You wanted to know which of the 10 crystals that contain tin has a density of 6.02 g/cm³, within 0.20 g/cm³. Since the density has to be calculated for one candidate at a time, I ran them one after another with PBEsol in GPAW 26.7.0. For every candidate the mean atomic mass was already available, as the table below shows.

```
candidate,structure,mean atomic mass (u)
MnSnO3,R-3,44.3
GaSnH5,Immm,27.6
Ag2Sn,R-3m,111.5
ZrSiSnC,Pmn2_1,62.5
Zn3Pt10Sn3,Amm2,156.4
Si2Ge3Sn2C,Amm2,65.4
GeSn2Se3,P-3m1,91.2
Mg2GeSnO6,R3,33.6
Zn3Ag3GeSn,Pm,88.9
ZnSnTe2,R-3m,109.8
```

Since earlier results for crystals that contain tin show that a higher mean atomic mass mostly comes with a higher density, I let this guide the choice.

The first candidate was Mg2GeSnO6, with a density of 5.37 g/cm³. To bring the value up, the next candidate needed a higher mean atomic mass, so I took MnSnO3 (44.3 u), which gave 6.15 g/cm³. That matches 6.02 g/cm³, so this crystal is the one the search was after.